## Locating the strain along [001] under uniaxial stress at which C (diamond) attains a prescribed mean nearest-neighbour distance

The question here is at which strain along [001] under uniaxial stress the mean nearest-neighbour distance of C (diamond) reaches 1.544 Å, within 0.001 Å, and calculations with PBEsol in VASP are used to answer it. The search is confined to the settings -0.8, 0, +0.8 and +1.6 %, since these are the only ones at which a run can be made.

A first calculation at −0.8 % yields 1.537 Å.

It is known that stretching a crystal usually moves its atoms apart. With the current value too low, this fixes the side on which the search must continue, and the run with +0.8 % returned 1.543 Å. With this value inside the tolerance, the search comes to an end.